The question is which of 9 sheets that contain sulfur reaches an ionisation energy of 6.62 eV, with a tolerance of 0.06 eV. Candidates are calculated individually with PBE0@PBE in GPAW. The calculations use geometries relaxed earlier with r2SCAN+D3(BJ). The table lists the band gap of each candidate, taken from earlier calculations.

```
candidate           form  band gap (eV)
W3MoS8          2 layers           2.53
GaS             4 layers           3.19
InS             4 layers           2.42
Sb4Se3S3        2 layers           2.14
HfS3        single layer           2.75
HfSeS           2 layers           2.26
SnSeS       single layer           2.41
WSeS            4 layers           2.09
Bi2Sb2Te5S      2 layers           1.32
```

Earlier results for sheets that contain sulfur show that those with a larger band gap mostly have a higher ionisation energy. This guides the choice of the next candidate.

The first candidate is SnSeS, with an ionisation energy of 7.04 eV.

The value exceeds the target, so the search moves to a smaller band gap. Sb4Se3S3, at 2.14 eV, gives 5.93 eV.

Joining the two most recent results by a straight line indicates a band gap of about 2.31 eV. Among those left, HfSeS (2.26 eV) lies nearest and gives 6.65 eV.

The result matches the target of 6.62 eV within the tolerance, so this crystal is the one sought.